## A step-by-step screen of crystals of space group P-3m1 for a wanted minimum direct gap

The task is to pick out, from 12 crystals of space group P-3m1, one that has a minimum direct gap of 1.6 eV within 0.2 eV. We calculate the minimum direct gap for a single candidate at a time with HSE06@PBE, run in GPAW 26.7.0. Before these calculations, the crystal structures had already been relaxed with a different method, PBEsol.

For each candidate the mean atomic mass is known in advance, as the following table shows.

```json
[
  {"candidate": "CaCd2P2", "mean atomic mass (u)": 65.4},
  {"candidate": "BaAg2S2", "mean atomic mass (u)": 83.4},
  {"candidate": "CaMg2Sb2", "mean atomic mass (u)": 66.4},
  {"candidate": "Mg2SiO4", "mean atomic mass (u)": 20.1},
  {"candidate": "MgBe2N2", "mean atomic mass (u)": 14.1},
  {"candidate": "LuGa2InO6", "mean atomic mass (u)": 52.5},
  {"candidate": "Sr2GeTe3", "mean atomic mass (u)": 105.1},
  {"candidate": "BaCa2As2", "mean atomic mass (u)": 73.5},
  {"candidate": "Ba3Ta2SnO9", "mean atomic mass (u)": 69.1},
  {"candidate": "MgZn2O3", "mean atomic mass (u)": 33.8},
  {"candidate": "Ca2HN", "mean atomic mass (u)": 23.8},
  {"candidate": "YInN2", "mean atomic mass (u)": 57.9}
]
```

A helpful pattern comes from earlier results for crystals of space group P-3m1: when the mean atomic mass is higher, the minimum direct gap is mostly smaller. We use this to decide where to look.

The first candidate is LuGa2InO6, and the calculation gives a minimum direct gap of 4.0 eV. This is too high, so we next try a crystal with a higher mean atomic mass: BaAg2S2, whose mean atomic mass is 83.4 u. It gives 2.0 eV. The result is too high. Following our rule, we turn to Sr2GeTe3, which has a higher mean atomic mass of 105.1 u, and obtain 1.5 eV. So this is the crystal we were looking for, with a result close enough to 1.6 eV. The search took three runs.